# Finding a match for a specified cohesive energy among crystals of three elements

We searched among 10 crystals of three elements for one with a cohesive energy of 4.0 eV/atom, within 0.1 eV/atom, calculating the cohesive energy with PBEsol in VASP 6.6.1 for one candidate at a time. The structures entering the calculations were taken from an earlier relaxation with HSE06.

The known values of the mean atomic mass for the candidates are collected in the following table.

```
candidate,mean atomic mass (u)
AlCuO2 (R-3m),31
GeSnC2 (P-4m2),54
Si6GeC5 (P31m),25
CdCN2 (R-3m),38
MgCN2 (R-3m),16
MgCdS2 (P-4m2),50
AlAgO2 (R-3m),42
CaCu2S2 (P-3m1),46
LiBS2 (I-42d),20
AlAuS2 (P3m1),72
```

For crystals of three elements, a higher mean atomic mass has mostly been found alongside a lower cohesive energy in earlier results, which informed the order in which candidates were examined.

We began with CdCN2, for which the calculation yields 5.0 eV/atom. This is above the target, so we turned to a crystal with a higher mean atomic mass, namely MgCdS2 (50 u), which gives 3.4 eV/atom. Going by a linear estimate through the last two results, the target lies at a mean atomic mass near 46 u. Among the remaining crystals, CaCu2S2 is closest with 46 u, and it gives 4.4 eV/atom. The search does not yield a crystal with the desired properties. On the basis of the results already in hand and the rule that directed the choice of candidates, such a crystal would have a mean atomic mass from 46 u to 50 u, but none of the untried candidates lies in this range. The nearest approach to it came from CaCu2S2, with 4.4 eV/atom.